At which biaxial strain in the (100) plane does the refractive index at 589 nm of Mg2SiSnAs4 (I-4) reach 4.10, within 0.02? Calculations with r2SCAN in VASP 6.6.1 answer this. Runs could be performed at -2, -1, 0, +1 and +2 % and at no other settings.

At 0 %, the first run yields 3.97. A second run at -1 % is needed, because the value is too low and one run does not reveal which way to move. It gives 3.92. The last two runs, joined by a straight line, point to about +2.6 %. The closest available setting, +2 %, gives 4.13. The target lies between the results at 0 % and +2 %, so the next run is at +1 %, between the two. It gives 4.05. For the neighbouring settings +1 % and +2 %, the results fall on either side of 4.10 and both lie outside the tolerance. +2 % is the closer, with 4.13. A straight line between the two results meets the target at about +1.6 %.